Goal: an effective hole mass of 1.007 mₑ, within 0.060 mₑ. Candidates: 10 crystals that contain scandium. Method: r2SCAN in the unnamed code, one candidate per run. From earlier calculations, the band gap of each candidate is known:

```
candidate  structure  band gap (eV)
SrSc2ZrO6     P4/mmm          1.687
Sc2AlGaN4        I-4          3.196
ScNbO4        I4_1/a          3.843
Y2ScAlO6        C2/m          4.843
La2ScAlO6       C2/m          4.481
ScAlO3          R-3c          4.510
LiScRhSb       F-43m          1.000
ScAlGa2O6       C2/m          2.498
ScIn3C3     P6_3/mmc          0.616
ScGa3C3     P6_3/mmc          0.618
```

In crystals that contain scandium, band gap and effective hole mass mostly rise together: a larger band gap goes with a larger effective hole mass. Earlier results show this, and we use it here.

The first candidate is Sc2AlGaN4. Its effective hole mass comes out at 2.647 mₑ. This is too high. So the next crystal should have a smaller band gap. We take ScIn3C3, with band gap 0.616 eV. It gives 0.202 mₑ. From a straight line through the two most recent points, a band gap of about 1.465 eV is expected to meet the target. Among those left, SrSc2ZrO6 (1.687 eV) is nearest, and its result is 0.993 mₑ. The result is within the tolerance of the target. We have found the crystal.